This search looks for the pressure at which WSnO5 (Pm) reaches a lattice parameter c of 6.7088 Å, within 0.0500 Å. I ran the calculations with PBE in GPAW 26.7.0. Calculations can be carried out at 0, 5, 10, 15 and 20 GPa and at no other setting.

The first run, at 0 GPa, gave 6.8273 Å. So far the result is too high. It is known that pressure usually shortens the lattice parameters. On that basis I continued with 10 GPa, which gave 6.4464 Å.

A straight line through the last two runs reaches the target at about 3.1 GPa. The nearest available setting is 5 GPa, which gave 6.5946 Å. I found no setting that gives 6.7088 Å within the tolerance. The settings 0 GPa and 5 GPa are adjacent, and their results lie on either side of the target without reaching it. Of the two, 5 GPa comes closest with 6.5946 Å. Interpolating linearly, the target would be reached at about 2.5 GPa.

The table below lists all runs described above in the order in which I made them.

| pressure (GPa) | c (Å) |
|---|---|
| 0 | 6.8273 |
| 10 | 6.4464 |
| 5 | 6.5946 |